Which of 15 crystals that contain oxygen has a band gap of 5.54 eV, within 0.20 eV? We calculated the band gap with PBE+D3 in SIESTA 5.4.2, one candidate at a time. The known mean atomic mass of every candidate is listed below.

<table>
<tr><th>candidate</th><th>structure</th><th>mean atomic mass (u)</th></tr>
<tr><td>CsRb6Na5O12</td><td>Pmm2</td><td>39.7</td></tr>
<tr><td>SiCO4</td><td>C222_1</td><td>17.3</td></tr>
<tr><td>CaCdC2O6</td><td>R-3</td><td>27.3</td></tr>
<tr><td>Zn3CdO4</td><td>P3m1</td><td>46.6</td></tr>
<tr><td>KLaO2</td><td>R-3m</td><td>52.5</td></tr>
<tr><td>Li2CdGeO4</td><td>C222_1</td><td>32.9</td></tr>
<tr><td>Sr5CdO6</td><td>Pmmm</td><td>53.9</td></tr>
<tr><td>ZnSnO3</td><td>R-3</td><td>46.4</td></tr>
<tr><td>Ge3SnO8</td><td>P2</td><td>38.7</td></tr>
<tr><td>CO2</td><td>P4_12_12</td><td>14.7</td></tr>
<tr><td>Cd4SiSnO8</td><td>P2/m</td><td>51.7</td></tr>
<tr><td>AgBiO2</td><td>R-3m</td><td>87.2</td></tr>
<tr><td>Na4SiGeO6</td><td>Cm</td><td>24.1</td></tr>
<tr><td>LaAlO3</td><td>Imma</td><td>42.8</td></tr>
<tr><td>SiO2</td><td>P6_222</td><td>20.0</td></tr>
</table>

The choice of candidates followed a trend from earlier results for crystals that contain oxygen. In these, the band gap mostly falls as the mean atomic mass rises.

1. The first candidate is ZnSnO3. Its band gap is 1.18 eV.
2. The value is too low. The next candidate, CO2, has a lower mean atomic mass of 14.7 u and gives 6.37 eV.
3. The linear estimate for the mean atomic mass is 19.8 u. Among those left, SiO2 is closest, at 20.0 u. Its value is 5.60 eV.

The result lies within the tolerance. This crystal is the one sought for a target of 5.54 eV, found after three runs.